# A target effective hole mass among crystals of three elements

The aim of this search is to find which of 13 crystals of three elements has an effective hole mass of 2.5 mₑ, within 0.1 mₑ. The effective hole mass is calculated with vdW-DF in SIESTA 5.4.2 for one candidate at a time. Structural relaxation had been carried out with r2SCAN before the properties were calculated.

The following table collects the band gap of every candidate, taken from earlier calculations.

| candidate | band gap (eV) |
|---|---|
| ScInO3 (R32) | 3.112 |
| Ta3VO10 (P1) | 2.013 |
| ZrHf3O8 (P1) | 3.929 |
| LaNbS4 (C2/c) | 0.556 |
| La3AlO6 (Amm2) | 3.116 |
| Sc5GaN6 (C2/m) | 0.385 |
| MgCd2Se3 (Cmc2_1) | 1.470 |
| ZrPbN2 (P4/nmm) | 0.861 |
| YNbO4 (P-4m2) | 1.660 |
| ZrHfO4 (R-3m) | 3.477 |
| HfTiO4 (R-3m) | 1.583 |
| HfPbN2 (P4/nmm) | 0.872 |
| HfSnO4 (R-3m) | 2.388 |

Earlier results for crystals of three elements indicate that a larger band gap mostly goes together with a larger effective hole mass. The choice of candidates was based on this.

As a starting point, MgCd2Se3 is calculated, giving an effective hole mass of 0.4 mₑ. The value falls short of the target, and the search therefore moves to a larger band gap. For ScInO3, with a band gap of 3.112 eV, the result is 1.5 mₑ. With the result too low, ZrHf3O8 is chosen next for its larger band gap of 3.929 eV. It gives 2.5 mₑ. Since this lies within the tolerance, the crystal in question is the one sought, and the search stops after three runs.